Target: a band gap of 3.69 eV for AlGaO3 (R3c), within 0.01 eV. Parameter: strain along [0001] under uniaxial stress. Method: PBEsol in VASP. Runs are limited to -3, -1.5, 0, +1.5 and +3 %.

Run 1 at 0 % gives 3.87 eV.

As the value is too high and one run gives no direction, a second calculation is performed at −1.5 %, with the result 3.92 eV.

Direction incorrect. The next run at +3 %, on the other side, gives 3.69 eV.

This meets the target of 3.69 eV within the tolerance, and the search stops here.